Among 12 crystals of space group C2/m, we looked for one with a volume per atom of 24.97 Å³, allowing 0.70 Å³, and evaluated the candidates one by one with PET-OMAD-S in UPET.

For each candidate the mean atomic mass was known beforehand, as the table shows.

| candidate | mean atomic mass (u) |
|---|---|
| CoNiB2 | 34.8 |
| Na2MgSnSe4 | 63.1 |
| TiTaC2 | 63.2 |
| WSnTeSe3 | 111.2 |
| Ge3Sn | 84.1 |
| GeSn2Te4 | 117.2 |
| Ge4Sn | 81.8 |
| TiMo3C4 | 48.0 |
| Pt4SiGe | 146.8 |
| TiTaSi4 | 56.9 |
| VW2Si4Ge2 | 75.1 |
| Hf3C2N | 95.6 |

Among crystals of space group C2/m, a higher mean atomic mass has mostly gone with a larger volume per atom in earlier results, and this guides which candidate to try.

1. Starting with GeSn2Te4, we obtain 29.74 Å³.
2. The result exceeds the target, so the next choice was Ge3Sn, with its lower mean atomic mass of 84.1 u. It gives 25.67 Å³.

That is close enough to the target, 24.97 Å³, and the search ends with this crystal after two runs.